Among 12 crystals of space group I4/mmm that contain lead, the search looks for a volume per atom of 23.40 Å³, within 0.60 Å³. Each candidate is calculated in turn with PBE in the unnamed plane-wave code. Known mean atomic masses of the candidates:

```
candidate   mean atomic mass (u)
Cs2PbI2Cl2                 114.0
ZnSi2Pb2                   107.2
Pb3TeSe2                   151.2
ZnPb2N2                    101.6
ScPb2                      153.1
PbAs3                      108.0
Sn2Pb                      148.2
PbS                        119.6
NaAu2Pb2                   166.3
Pb4Te3Se                   161.3
RePb2                      200.2
PbO3                        63.8
```

Earlier results show a pattern for crystals of space group I4/mmm that contain lead. Those with a higher mean atomic mass mostly also have a larger volume per atom, which guides the next pick. Calculated first, Sn2Pb has a volume per atom of 29.34 Å³. The result exceeds the target, so the search moves to a lower mean atomic mass: PbS (119.6 u) yields 27.11 Å³. The last two results, on a straight line, call for a mean atomic mass near 72.0 u. PbO3 comes closest with 63.8 u and gives 11.79 Å³. A straight line through the last two results puts the target at a mean atomic mass of about 106.1 u. Of those left, ZnSi2Pb2 comes nearest (107.2 u) and gives 23.08 Å³. The match to 23.40 Å³ identifies this crystal as the one sought. Four runs were made in all.